Which of 9 crystals of the CsCl type has a linear thermal expansion coefficient at 300 K of 25.04 ×10⁻⁶/K, within 0.80 ×10⁻⁶/K? We calculate the linear thermal expansion coefficient at 300 K with PET-OMAD-S in UPET 0.3.1, one candidate at a time. From earlier calculations, the shear modulus of each candidate is known:

```
candidate  shear modulus (GPa)
NbMo                      56.8
VCr                       36.7
CaPd                      18.7
CuPd                      47.6
TiRu                     103.1
BeNi                      86.4
VW                        61.3
VMo                       50.9
LiMg                      15.4
```

In crystals of the CsCl type, shear modulus and linear thermal expansion coefficient at 300 K mostly move in opposite directions: a higher shear modulus goes with a smaller linear thermal expansion coefficient at 300 K. Earlier results show this, and we use it here.

1. For VMo, the first candidate, the linear thermal expansion coefficient at 300 K is 6.85 ×10⁻⁶/K.
2. This is too low. So the next crystal should have a lower shear modulus. We take LiMg, with shear modulus 15.4 GPa. It gives 32.19 ×10⁻⁶/K.
3. A straight line through the last two results reaches the target at a shear modulus near 25.4 GPa. The closest candidate still left is CaPd (18.7 GPa), which gives 18.72 ×10⁻⁶/K.

Result: no match. By the search rule and the data so far, the shear modulus should lie between 15.4 GPa and 18.7 GPa. The remaining candidates all fall outside this range. Closest result: CaPd, with 18.72 ×10⁻⁶/K.